**Screening crystals that contain vanadium for a wanted density**

Among 11 crystals that contain vanadium, we search for one with a density of 6.3 g/cm³ within 0.3 g/cm³, calculating each candidate separately with PBE in VASP 6.6.1. The mean atomic mass is already known for each candidate and is listed in the table below.

<table>
<tr><th>candidate</th><th>structure</th><th>mean atomic mass (u)</th></tr>
<tr><td>V2CoRuSi2</td><td>Pmn2_1</td><td>53.0</td></tr>
<tr><td>Mg7V</td><td>Fm-3m</td><td>27.6</td></tr>
<tr><td>TaNb2V3C6</td><td>P-6</td><td>49.3</td></tr>
<tr><td>Hf2TiVN4</td><td>Cmmm</td><td>64.0</td></tr>
<tr><td>VW2N3</td><td>Pmn2_1</td><td>76.8</td></tr>
<tr><td>NbVSiC</td><td>R3m</td><td>46.0</td></tr>
<tr><td>RbVCl3</td><td>P6_3/mmc</td><td>48.6</td></tr>
<tr><td>Ti2TaVSi4</td><td>Pmm2</td><td>55.0</td></tr>
<tr><td>VPtSi</td><td>half-Heusler</td><td>91.4</td></tr>
<tr><td>Ta2V2CN3</td><td>P-6m2</td><td>64.7</td></tr>
<tr><td>LaV2AgO6</td><td>P4/mmm</td><td>44.5</td></tr>
</table>

The next candidate was chosen using a trend from earlier results for crystals that contain vanadium: a higher mean atomic mass mostly goes with a higher density.

We start with Hf2TiVN4, which gives a density of 9.9 g/cm³. Too high, so a crystal with a lower mean atomic mass is tried: LaV2AgO6, at 44.5 u, which gives 6.5 g/cm³. This crystal meets the target within the tolerance, which ended the search after two runs.